Using UPET with PET-OMAD-S, we search for the biaxial strain in the (001) plane at which the mean nearest-neighbour distance of Ti4Nb3Al9 (P4/mmm) equals 2.77 Å to within 0.01 Å. For this question, results are available only for -3, -2, -1 and 0 %.

A first run at -2 % gives a value of 2.74 Å.

The result is too low. Physics helps with the next choice here: stretching a crystal usually moves its atoms apart. Following this, we move to 0 %, which gives 2.79 Å.

A straight line through the last two runs reaches the target at about -0.8 %. The nearest setting available is -1 %, which gives 2.77 Å.

The result is within the tolerance of the target value, so no further runs are needed. In total the search took three runs.